The question is which of 12 crystals that contain scandium has a density of states near the Fermi level of 0.790 states/eV per atom, within 0.030 states/eV per atom. To answer it, the density of states near the Fermi level is calculated with PBEsol in VASP, one candidate after the other. The mean nearest-neighbour distance of each candidate is known from earlier calculations and is listed below.

```
candidate  structure  mean nearest-neighbour distance (Å)
Li2ScTa         Pmm2                                2.746
ScAl           Fd-3m                                2.910
ScHfNi4        F-43m                                2.547
ScTi3N4         Cmmm                                2.114
SrScB4C4        P4/m                                1.753
Sc2Hf3PC4        R3m                                2.309
YSc3As4         R-3m                                2.736
CaScGeH        P-6m2                                2.366
ScTi3C4         Cmmm                                2.160
ScVHg           I4mm                                2.871
CuScO2         P-6m2                                2.092
ScAlP2        P4/mmm                                2.568
```

Among crystals that contain scandium, a larger mean nearest-neighbour distance mostly goes with a higher density of states near the Fermi level, according to earlier results. The search uses this to choose the next candidate.

1. First in line is ScAlP2, with a calculated value of 0.178 states/eV per atom.
2. The value falls short of the target, so the next choice is ScAl, whose mean nearest-neighbour distance is larger at 2.910 Å. Its result is 1.246 states/eV per atom.
3. Next comes Li2ScTa, whose mean nearest-neighbour distance of 2.746 Å is closest to the linear estimate of 2.764 Å. Its result is 0.770 states/eV per atom.

This is the crystal that was sought, and no further candidates need to be checked.